# Finding the pressure that gives Sr2ZrTiO6 (P4/mmm) a chosen density

Which pressure gives Sr2ZrTiO6 (P4/mmm) a density of 5.43 g/cm³, within 0.01 g/cm³? To find out, we calculate the density with PET-OMAD-S in UPET at several settings. We can carry out runs at 0, 1.5, 3 and 6 GPa and at no other settings.

Our first calculation is made at 1.5 GPa. It gives 5.30 g/cm³. So far the value is too low. Physics gives a clear hint here: pressure raises the density. Following that hint, we move to 3 GPa and obtain 5.35 g/cm³. Drawing a straight line through the last two results, we expect the target at roughly 5.4 GPa. We run at 6 GPa, the closest available setting, and obtain 5.43 g/cm³. This meets the tolerance, and no further runs are needed.